Suppose we need a crystal with a density of states near the Fermi level of 0.73 states/eV per atom, within 0.04 states/eV per atom, from a set of 15 crystals that contain tungsten. Calculations with PBEsol in GPAW are done for one candidate after another. All structures were first relaxed with r2SCAN and then used as they were.

The candidates and their known mean atomic mass are these:

\begin{tabular}{lr}
\hline
candidate & mean atomic mass (u) \\
\hline
WMoO5 (I4mm) & 51 \\
TaNb2AlW4 (P4/mmm) & 141 \\
WMoSi3Ge (Amm2) & 73 \\
Zr2TaAlW4 (P4/mmm) & 141 \\
TiWSiC (R3m) & 68 \\
WP2 (C2/m) & 82 \\
TaWSiC (R3m) & 101 \\
K2WCl6 (Fm-3m) & 53 \\
Mg3WS6 (Fm-3m) & 45 \\
VWO5 (I4mm) & 45 \\
Ti2TaAlW4 (P4/mmm) & 130 \\
WTeO6 (P4/mmm) & 51 \\
WP (WC type) & 107 \\
Zr2WSi2 (P4/mbm) & 84 \\
RuW3 (P2/m) & 163 \\
\hline
\end{tabular}

Since earlier results for crystals that contain tungsten show that a higher mean atomic mass mostly goes with a higher density of states near the Fermi level, this trend serves as a guide in the search. We begin with Zr2TaAlW4, which gives 1.03 states/eV per atom. Being above the target, this points to a lower mean atomic mass, so we try TaWSiC at 101 u. It yields 0.72 states/eV per atom. The result agrees with 0.73 states/eV per atom within the tolerance, so this is the crystal that was sought.